The target is a minimum direct gap of 2.814 eV for AlInO3 (P6_3/mmc), with a tolerance of 0.020 eV, and the setting to be varied is the pressure. The calculations are done with PBE in VASP 6.6.1. Runs can be carried out only at 0, 3, 6 and 9 GPa, so the answer has to be found among these settings.

The search begins at 6 GPa, where the result is 2.692 eV.

With the value below the target and only one run available, it is not clear in which direction to proceed, so the setting is tried at 9 GPa as well. This gives 2.802 eV.

This result lies close enough to the target, so no further runs are needed.